A target maximum atomic spin moment among crystals that contain platinum

Goal: a maximum atomic spin moment of 1.0 μB (tolerance 0.1 μB) among 12 crystals that contain platinum. Method: r2SCAN+rVV10 in VASP 6.6.1, one candidate per run. I took the structures from an earlier relaxation at the PBEsol level. I start from the density of states near the Fermi level of the candidates, which earlier calculations have already determined. The values are listed below.

\begin{tabular}{lrr}
\hline
candidate & structure & DOS within 0.2 eV of the Fermi level (states/eV per atom) \\
\hline
FePt3 & Cu3Au type & 0.74 \\
NiPd2Pt & Pmm2 & 1.05 \\
Co5Ni4Pt & P3m1 & 0.89 \\
CoNi2Pt & R-3m & 1.05 \\
MnAlAgPt & F-43m & 0.35 \\
CoPtRhRu & P4mm & 0.97 \\
Fe2CoPt5 & P4/mmm & 0.46 \\
FeNi2Pt & R-3m & 0.97 \\
CoCuPtRu & P4mm & 0.96 \\
Fe2NiPt & Pmmm & 0.58 \\
CoNiPt2 & Cm & 0.91 \\
Ni2PdPt2 & Imm2 & 1.03 \\
\hline
\end{tabular}

Earlier results for crystals that contain platinum link the two properties: a higher density of states near the Fermi level mostly means a smaller maximum atomic spin moment. I pick the candidate accordingly.

Starting candidate: CoPtRhRu, result 1.9 μB.

To bring the value down, I picked NiPd2Pt, with a higher density of states near the Fermi level (1.05 states/eV per atom), and got 1.0 μB.

This is the crystal the search was meant to find, and no further candidates need checking.